We sought the biaxial strain in the (001) plane at which the mean nearest-neighbour distance of SrNb2PbO6 (P4/mmm) reached 2.164 Å to within 0.002 Å, using PET-OMAD-S calculations in UPET 0.3.1. Only the settings -2.4, -1.2, 0, +1.2 and +2.4 % were accessible to the calculations.

The search began at 0 %, with a result of 2.177 Å.
The value was too high. Since stretching a crystal usually moves its atoms apart, the next run used -2.4 %, which gave 2.146 Å.
A linear estimate from the last two runs put the target near -1.0 %, so we ran at -1.2 %, the closest setting available. It gave 2.163 Å.
That result lay close enough to the target of 2.164 Å, so no further runs were made.